This search looks for the biaxial strain in the (100) plane that brings the mean nearest-neighbour distance of MgZnO2 (P-4m2) to 1.9853 Å, to within 0.0010 Å, using PW91 calculations in SIESTA 5.4.2. Only the settings -1.6, -0.8, 0, +0.8 and +1.6 % are supported for runs.

The initial run is made at +1.6 % and gives 2.0083 Å. The current value is too high. Since stretching a crystal usually moves its atoms apart, the next run uses +0.8 %, which gives 2.0028 Å. Drawing a straight line through the last two results puts the target near -1.75 %. The next run uses -1.6 % and gives 1.9851 Å. This is within the tolerance of the target, and the search ends after three runs.